The exercise asked at which strain along [010] under uniaxial stress the minimum direct gap of GeSnO4 (Cmmm) reached 1.16 eV, within 0.02 eV. Calculations with LDA in CP2K 2026.2 were used to answer it. Calculations were limited to the settings -3, -1.5, 0, +1.5 and +3 %.

At 0 %, the first calculation gave 1.23 eV.

As the first value was too high and its trend unknown, a second run was made at +1.5 %, which gave 1.16 eV. This fell within the tolerance, so the search was complete after two runs.